Using PET-MAD-S 1.6+D3(BJ) in UPET 0.3.1, we calculate the energy above the bulk of 8 sheets that contain hafnium one by one until a value of 0.395 J/m², within 0.001 J/m², turns up.

Earlier calculations give the following values of layer spacing for the candidates:

```
candidate,form,layer spacing (Å)
Hf4PtSe2S8,2 layers,5.954
Hf3TiS8,2 layers,5.812
ZrHf3Se4S4,2 layers,6.059
HfSe2,4 layers,6.214
HfS2,4 layers,5.856
HfSeS,5 layers,5.998
Hf2Se3S3,2 layers,9.105
Zr2HfSe6,2 layers,6.160
```

Among sheets that contain hafnium, a larger layer spacing has mostly gone with a lower energy above the bulk in earlier results, and this guides which candidate we try.

First up is Hf2Se3S3, which gives 0.340 J/m². Because the result is too low, Hf4PtSe2S8 is calculated next. Its layer spacing of 5.954 Å is smaller, and it yields 0.366 J/m². The result is below the target, which points to a crystal with a smaller layer spacing. For Hf3TiS8, with a layer spacing of 5.812 Å, the value obtained is 0.395 J/m². That matches the target within the tolerance. This crystal is the one we were looking for.